This search asks at which biaxial strain in the (001) plane SiGe4 (Imma) reaches a density of 4.69 g/cm³, within 0.02 g/cm³. LAMMPS with Tersoff supplies the values. The available runs use -3, -1.5, 0, +1.5 and +3 %, and nothing lies in between.

The first run, at 0 %, gives 4.79 g/cm³. The current result is too high. Since stretching a crystal usually lowers its density, the next run moves to +3 %, which gives 4.62 g/cm³. The last two runs, joined by a straight line, point to about +1.8 %. At +1.5 %, the nearest available setting, we find 4.70 g/cm³. That is close enough to the target of 4.69 g/cm³, and the search ends here.